Task: find the biaxial strain in the (11-20) plane at which the minimum direct gap of InAlN2 (P3m1) reaches 0.608 eV within 0.020 eV, using PBE calculations in CP2K 2026.2. Only the settings -2, -1, 0, +1 and +2 % are available for runs.

The run at +1 % comes out at 0.752 eV. Too high, so a probe at 0 % follows and gives 0.888 eV. The last two runs, joined by a straight line, point to about +2.1 %. At +2 %, the closest available, the result is 0.614 eV. The result is close enough to 0.608 eV, so the search is complete after three runs.